### A search over the pressure for a desired lattice parameter a in Mn3FeGe4 (R3)

The aim is to determine the pressure at which the lattice parameter a of Mn3FeGe4 (R3) reaches 6.656 Å to within 0.004 Å. The question is addressed through calculations with PBE in GPAW 26.7.0. Runs were possible at 0, 2, 4 and 6 GPa only, and the discussion below is confined to these settings.

As a starting point, the calculation at 0 GPa gives 6.713 Å. At 2 GPa, the calculation gives 6.683 Å. This setting was selected because the preceding value was too high and because pressure usually shortens the lattice parameters. Drawing a straight line through the two most recent results, the target would be met at approximately 3.8 GPa. The calculation is therefore made at 4 GPa, the nearest available setting, and gives 6.655 Å. As this value is within the tolerance of the target, the search is concluded, having required three runs in total.

The table that follows records each run in turn, from the first to the last.

| pressure (GPa) | a (Å) |
|---|---|
| 0 | 6.713 |
| 2 | 6.683 |
| 4 | 6.655 |